The runs below search for the share of Al replaced by Zn that gives LiAl (Fd-3m) a lattice parameter a of 6.354 Å, allowing 0.003 Å either way. They were done with PW91 in SIESTA 5.4.2. Within this data set, results can only be looked up at 0, 3.12, 6.25 and 12.5 %.

Starting at 3.12 %, the calculation gives 6.368 Å. This is too high. With one run it is not yet clear which way to go, so a second run is made at 12.5 %. It gives 6.333 Å.

A straight line through the last two runs reaches the target at about 6.9 %. The nearest available setting is 6.25 %, which gives 6.353 Å. The target is met at 6.25 %, with a result of 6.353 Å. This took three runs.